Which of 11 crystals that contain boron has a mean nearest-neighbour distance of 2.4489 Å, within 0.0200 Å? To answer this, candidates are calculated one after another with LDA in CP2K. The mean atomic mass is already known for each candidate and is listed in the table below.

```
candidate,structure,mean atomic mass (u)
GaAg2BS4,I-4,53.1
CaGeBP,P4/nmm,38.6
B3AsP2,Cm,28.2
Sc2BN3,P3m1,23.8
Ga3BSb2N2,Pm,61.4
AlGaB2N4,Amm2,21.8
AlBAsN,Pmm2,31.7
AlB2N3,P6_3/mcm,15.1
YNi4B,P6/mmm,55.7
AlGa2BSb4,Cm,83.0
AlBP2,Amm2,24.9
```

Earlier results for crystals that contain boron show that those with a higher mean atomic mass mostly have a larger mean nearest-neighbour distance. This was used to guide the choice of the next candidate.

1. We start with CaGeBP, which gives a mean nearest-neighbour distance of 2.2138 Å.
2. Too low, so a crystal with a higher mean atomic mass is tried: YNi4B, at 55.7 u, which gives 2.2016 Å.
3. Contrary to the rule of thumb, the result for YNi4B is further from the target. This means the mean atomic mass is not all that counts, and another candidate is needed. Since the value is too low, the next candidate is AlGa2BSb4, with a higher mean atomic mass of 83.0 u. Its result is 2.4459 Å.

The result matches the target of 2.4489 Å within the tolerance, so this crystal is the one sought.